Controlling the elastic constant C13 of SiGe3 (P3m1) through the biaxial strain in the (0001) plane

A search was made for the biaxial strain in the (0001) plane at which the elastic constant C13 of SiGe3 (P3m1) equals 35.98 GPa to within 2.00 GPa, using PBEsol as implemented in Quantum ESPRESSO. Calculations are available only at -4.5, -3, -1.5 and 0 %, so the search is confined to these settings.

Starting at -4.5 %, the calculation gives 50.13 GPa.

With the first run placed at one end of the range of settings and its result too high, the remaining candidates all lay on one side, and the following run, at -1.5 %, gave 31.56 GPa.

The target lies between the results at -4.5 % and -1.5 %, so the next calculation is made at -3 %, between them. It gives 40.09 GPa.

Between -3 % and -1.5 %, two adjacent settings among those available, the result passes through the target of 35.98 GPa without either one falling within the tolerance. Of these, -3 % is closer, at 40.09 GPa, and linear interpolation suggests the target would be met at about -2.3 %.

The runs described above are listed in the following table in the order in which they were carried out.

| strain (%) | C13 (GPa) |
|---|---|
| -4.5 | 50.13 |
| -1.5 | 31.56 |
| -3 | 40.09 |